Which of 14 crystals of three elements has a Young's modulus of 198.23 GPa, to within 10.00 GPa? We calculate the Young's modulus with MACE-MPA-0 in MACE 0.3.16, one candidate at a time. Earlier calculations have already provided the volume per atom for all candidates. They are collected in the following table.

| candidate | structure | volume per atom (Å³) |
|---|---|---|
| Sc5InN6 | P2/m | 11.7 |
| Ta2AuPd | Pmmm | 16.9 |
| TiAl2Ni | Heusler | 13.8 |
| TiNbRu2 | Heusler | 15.3 |
| ZnFeCo2 | P4/mmm | 11.9 |
| HfNbN2 | Pmmn | 11.2 |
| NaCdSi | P4/nmm | 24.2 |
| TiTaO4 | P-42_1m | 11.5 |
| Al6PtRu5 | C2/m | 13.6 |
| ScNbSn4 | I422 | 23.7 |
| TaNb5O15 | P1 | 13.5 |
| Al5CuO8 | Pmna | 9.5 |
| K3ICl2 | P-6m2 | 36.7 |
| TiGaCo2 | P4/mmm | 12.4 |

A useful guide comes from earlier results for crystals of three elements. Those with a larger volume per atom mostly have a lower Young's modulus, so we pick candidates with this in mind. Our first candidate, TiNbRu2, has a Young's modulus of 133.16 GPa. The result is below the target. We therefore try HfNbN2, with a smaller volume per atom of 11.2 Å³, and obtain 423.36 GPa. A linear estimate from the last two results points to a volume per atom of about 14.4 Å³. Of those left, TiAl2Ni is nearest at 13.8 Å³. It gives 155.41 GPa. By a straight-line estimate, we want a volume per atom of about 13.4 Å³. The remaining candidate closest to this is TaNb5O15, at 13.5 Å³, and it gives 103.76 GPa. The result for TaNb5O15 moved away from the target, against the rule of thumb, so the volume per atom is not all that counts. We continue the search. We fall short of the target, so the next candidate is Sc5InN6, with a smaller volume per atom of 11.7 Å³. Its result is 334.83 GPa. Joining the last two results by a straight line, we expect the target at a volume per atom near 12.8 Å³. The closest remaining candidate is TiGaCo2 (12.4 Å³), which gives 193.93 GPa. This crystal meets the requirement, which completes the search.